For SiSb2O7 (P6_3/m), the question is what share of Sb replaced by As gives a mean nearest-neighbour distance of 1.75 Å, within 0.01 Å. Runs at different settings were calculated in CP2K with PBEsol. Only a fixed set of settings is available for the runs, namely 0, 25, 50, 75 and 100 %.

The first run, at 25 %, gives 1.80 Å.

This is too high, and one run alone does not show which way to go, so a second run is made at 0 %. It gives 1.84 Å.

From the last two runs, a straight line would reach the target near 56 %. Since the nearest available setting is 50 %, the next run uses it and gives 1.77 Å.

Drawing a straight line through the last two results puts the target at about 64 %. The closest available setting is 75 %, and there the value is 1.75 Å.

This meets the target of 1.75 Å within the tolerance, and the search ends.